The task is to find which of 13 films with (10-10) faces has a surface energy of 0.966 J/m², within 0.100 J/m². The surface energy is calculated for one candidate at a time, with PET-OMAD-S in UPET. For reference, the table lists the mean nearest-neighbour distance of each candidate, taken from earlier calculations.

| candidate | crystal structure | film | mean nearest-neighbour distance (Å) |
|---|---|---|---|
| PtTeSe(10-10) | P-3m1 | 13.6 Å | 2.5771 |
| Al(10-10) | P6_3/mmc | 12.4 Å | 2.8169 |
| AuPd(10-10) | R-3m | 5.7 Å | 2.7219 |
| TiSiC2(10-10) | P6_3mc | 14.0 Å | 1.9081 |
| TaCu(10-10) | R-3m | 4.8 Å | 2.5525 |
| K(10-10) | P6_3/mmc | 8.2 Å | 4.6004 |
| Zr2NbC2N(10-10) | P-3m1 | 11.2 Å | 2.1696 |
| MoN(10-10) | P6_3/mmc | 7.4 Å | 2.0987 |
| LiAuSn2(10-10) | P-3m1 | 3.7 Å | 2.6896 |
| Sc2InN3(10-10) | P-3m1 | 11.2 Å | 2.1229 |
| InP(10-10) | wurtzite | 3.6 Å | 2.4831 |
| MnBe2(10-10) | P6_3/mmc | 3.6 Å | 2.0435 |
| Sc2GaN3(10-10) | P-3m1 | 10.8 Å | 2.0481 |

Since earlier results for films with (10-10) faces show that a larger mean nearest-neighbour distance mostly comes with a lower surface energy, we choose the next candidate with this in mind.

The search starts with Sc2InN3(10-10), for which the result is 2.905 J/m². The value is too high. A larger mean nearest-neighbour distance should help, so we take AuPd(10-10), whose mean nearest-neighbour distance is 2.7219 Å, and obtain 1.508 J/m². On a straight line through the last two points, the target corresponds to a mean nearest-neighbour distance of about 2.9543 Å. We therefore take Al(10-10), whose mean nearest-neighbour distance of 2.8169 Å is the closest left, and obtain 0.964 J/m². This is the crystal we were looking for, so the search ends here after three runs.